Here we have 9 films with (11-20) faces, and we want the one whose ionisation energy is 5.31 eV, give or take 0.04 eV. The ionisation energy of each candidate gets calculated with HSEsol in VASP, one after the other. Before any of these calculations, the crystal structures had been relaxed with r2SCAN, which is another method.

So we start from what earlier calculations give for the band gap of each candidate:

| candidate | crystal structure | film | band gap (eV) |
|---|---|---|---|
| Si2Ge2SnC(11-20) | P3m1 | 3.8 Å | 1.180 |
| Si2Ge(11-20) | P3m1 | 3.9 Å, H-capped | 2.831 |
| AlGeP(11-20) | P3m1 | 9.8 Å | 0.808 |
| Si3Sn(11-20) | P3m1 | 8.0 Å, H-capped | 2.086 |
| ScAl2InN4(11-20) | P3m1 | 6.6 Å | 2.636 |
| AlInAs2(11-20) | P3m1 | 8.3 Å | 2.112 |
| Cd2HgTeS2(11-20) | P3m1 | 6.4 Å | 2.057 |
| RbPb2AsBr2(11-20) | P-6m2 | 8.6 Å | 1.215 |
| MgZn4S5(11-20) | R3m | 3.9 Å | 4.154 |

We can lean on earlier results here. For films with (11-20) faces, a larger band gap mostly comes with a higher ionisation energy. The first candidate is Si2Ge(11-20), and it gives 5.49 eV. The value is too high. A crystal with a smaller band gap is taken next, AlInAs2(11-20) (2.112 eV), and gives 5.74 eV. So AlInAs2(11-20) is a step the wrong way, which tells us there's more to this than the band gap. Result too high. Next candidate Si2Ge2SnC(11-20), band gap 1.180 eV, smaller than before. Result 5.31 eV. So the search is over, since this crystal is the one being looked for.